The share of S replaced by Br at which the lattice parameter a of TiS2 (CdI2 type) reaches 3.4415 Å, within 0.0020 Å, is sought here by calculations with rVV10 in the unnamed plane-wave code. The settings considered here are restricted to 0, 5.56, 12.5 and 25 %.

Starting at 25 %, the calculation gives 3.4747 Å. Since the result at the outermost setting already exceeded the target, only settings on one side were left. The calculation was then repeated with 5.56 %, which gave 3.4540 Å.

Although the value moved toward the target, it did not reach it, and the search is continued at 0 %, which gives 3.4402 Å. The result is therefore sufficiently close to the target of 3.4415 Å, and no further runs were needed. Interpolated between the calculated points, exactly 3.4415 Å would be obtained at approximately 0.52 %.

A complete list of the runs, arranged chronologically, is given in the following table.

```
share replaced (%)   a (Å)
25                  3.4747
5.56                3.4540
0                   3.4402
```